Using revPBE in SIESTA 5.4.2, we will calculate the maximum atomic spin moment of 8 crystals of space group Pmmm that contain platinum one by one until we find one at 0.783 μB, allowing a deviation of 0.070 μB. Before these calculations, the crystal structures had been relaxed with PBEsol.

Earlier calculations give the density of states near the Fermi level of each candidate, listed in the table below.

```
candidate  DOS within 0.2 eV of the Fermi level (states/eV per atom)
Mn2PdPt                                                          0.4
AlCo2Pt                                                          1.2
Ni2PdPt                                                          1.4
Co2PdPt                                                          1.1
CoNiPt2                                                          1.1
CoCuPt2                                                          0.9
MnFeNiPt                                                         1.2
Fe2PdPt                                                          0.6
```

Here a trend helps: among crystals of space group Pmmm that contain platinum, a higher density of states near the Fermi level mostly goes with a smaller maximum atomic spin moment, according to earlier results. This guides which candidate to try next.

We begin with CoCuPt2. Its calculated maximum atomic spin moment is 1.982 μB. The value lies above the target. A crystal with a higher density of states near the Fermi level is therefore next: AlCo2Pt, whose density of states near the Fermi level is 1.2 states/eV per atom. It gives 1.229 μB. A straight line through the last two results puts the target at a density of states near the Fermi level of about 1.4 states/eV per atom. Among the crystals left, Ni2PdPt comes nearest (1.4 states/eV per atom), and it gives 0.765 μB. That value is close enough to the target of 0.783 μB, and this crystal is the one the search was after. It took three runs.